# Locating a target value of maximum zone-centre phonon frequency without LO shift among crystals that contain titanium

We sought, among 14 crystals that contain titanium, a crystal with a maximum zone-centre phonon frequency without LO shift of 137.79 cm⁻¹, within 20.00 cm⁻¹. The maximum zone-centre phonon frequency without LO shift was calculated for one candidate at a time with SevenNet-0 in SevenNet. The candidates and their known mean atomic mass are as follows.

```
candidate	structure	mean atomic mass (u)
Ti5SnC6	C2/m	36
TiSiO4	Fmmm	23
TiTaCN	P-6m2	64
ZrTiSiGe	Pmm2	60
TiNbRuMo	F-43m	84
HfTiNb2O8	Pm	45
TiRhAs	half-Heusler	75
Ti3Pt3Si2Ge	P-6	95
Ti2NbN3	C2/m	38
LaLuTi2O6	I-42m	51
KSrTi2O6	P4/mmm	32
Ti2MoN3	P-3m1	39
TiTaCo3Ru3	P-4m2	89
Zr6TiTe2	P-62m	94
```

For crystals that contain titanium, earlier calculations indicate that the maximum zone-centre phonon frequency without LO shift is mostly lower where the mean atomic mass is higher. This relation informed the order in which candidates were examined.

1. We began with Ti2MoN3, obtaining a maximum zone-centre phonon frequency without LO shift of 485.39 cm⁻¹.
2. Since the result is too high, a candidate with a higher mean atomic mass was selected, namely TiRhAs (75 u), which gives 198.02 cm⁻¹.
3. A straight line through the last two results puts the target at a mean atomic mass of about 83 u. Of the remaining candidates, TiNbRuMo comes closest (84 u), and it gives 147.55 cm⁻¹.

This crystal meets the requirement, and no further candidates were examined.